We search for the pressure that brings the product of resistivity and mean free path of Mo (bcc) to 5.577 ×10⁻¹⁶ Ω m², with a tolerance of 0.010 ×10⁻¹⁶ Ω m². Each run uses PBEsol in the unnamed code. The calculations can be set up for the following settings and no others: 0, 2.5, 5, 7.5 and 10 GPa.

At 0 GPa, the first calculation yields 5.858 ×10⁻¹⁶ Ω m². The first result, taken at an end of the range, was too high. This leaves only one direction open. Running with 5 GPa gives 5.713 ×10⁻¹⁶ Ω m². A straight line through the last two runs reaches the target at about 9.7 GPa. The nearest available setting is 10 GPa, which gives 5.577 ×10⁻¹⁶ Ω m². The value is close enough to the target, so the search ends after three runs.